### Identifying a crystal with a required density among crystals that contain beryllium

Which of 15 crystals that contain beryllium has a density of 3.0 g/cm³ within 0.3 g/cm³? To answer this, candidates were calculated one after another using PBEsol as implemented in VASP. The mean atomic mass of each candidate is already known and is listed below.

| candidate | structure | mean atomic mass (u) |
|---|---|---|
| Be3GeS4 | P-43m | 28.49 |
| Be16H | Pm | 8.54 |
| YBeCl5 | P4/mmm | 39.31 |
| Be3Pd | I4/mmm | 33.36 |
| BeI2 | P4/mmm | 87.60 |
| BeCl | P4/nmm | 22.23 |
| BePd | CsCl type | 57.72 |
| Be2PbO3 | P-3m1 | 45.54 |
| BeH2 | fluorite | 3.68 |
| BeTe | zinc blende | 68.31 |
| BaBe | WC type | 73.17 |
| Mg2BeS3 | Cm | 25.63 |
| Mg2BeS3 | P-3m1 | 25.63 |
| BeCd2O3 | Cmmm | 46.97 |
| Mg2BeS3 | Imm2 | 25.63 |

The choice of the next candidate draws on earlier results for crystals that contain beryllium, in which a higher mean atomic mass was mostly accompanied by a higher density.

Starting with BePd, the calculated density is 8.8 g/cm³. The value lies above the target. The next candidate, BeH2, has a lower mean atomic mass of 3.68 u and yields 1.2 g/cm³. A straight line through the last two results puts the target at a mean atomic mass of about 16.48 u. Of the remaining candidates, BeCl comes closest (22.23 u), and it gives 2.3 g/cm³. A linear estimate from the two most recent results places the target near a mean atomic mass of 34.03 u. The nearest remaining candidate is Be3Pd, with 33.36 u, which yields 5.7 g/cm³. Since the result is too high, a candidate with a lower mean atomic mass was selected, namely Mg2BeS3 (Cm) (25.63 u), which gives 2.2 g/cm³. Joining the last two points by a straight line suggests a mean atomic mass of roughly 27.40 u. We therefore calculated Be3GeS4 (28.49 u), the closest of those left, obtaining 2.9 g/cm³. This crystal is therefore the one sought, and the search ends here.